The task: find the biaxial strain in the (10-10) plane at which the maximum zone-centre phonon frequency without LO shift of SiGe (P6_3mc) comes to 412.5 cm⁻¹, within 0.5 cm⁻¹. The runs use LDA in CP2K 2026.2. We may pick from -0.5, 0, +0.5 and +1 %. No other setting can be run.

At +1 %, the first run gives 410.4 cm⁻¹.

Because the first run sat at the end of the range and came out too low, only one side can be searched. 0 % is tried next. It yields 415.5 cm⁻¹.

Next comes a linear estimate. The last two runs point to about +0.59 %. At +0.5 %, the closest setting, the result is 412.3 cm⁻¹.

This is within the tolerance. The search ends.